The aim is to find the pressure at which SiC (zinc blende) has an elastic constant C12 of 144.1 GPa, within 4.0 GPa. Method: PBEsol in Quantum ESPRESSO 7.5. Runs are possible only at the following settings: 0, 5, 10 and 20 GPa.

The first run, at 0 GPa, gives 136.7 GPa. Starting at the extreme setting left a value that is too low. Every remaining setting lies on one side. The next run uses 10 GPa and gives 174.1 GPa. The target lies between the results at 0 GPa and 10 GPa. The next run, at 5 GPa between them, gives 155.6 GPa. The search ends without a match. The target of 144.1 GPa falls between the results for 0 GPa and 5 GPa, which are adjacent settings, and both miss the tolerance. 0 GPa comes closest at 136.7 GPa. Linear interpolation puts the target near 2.0 GPa.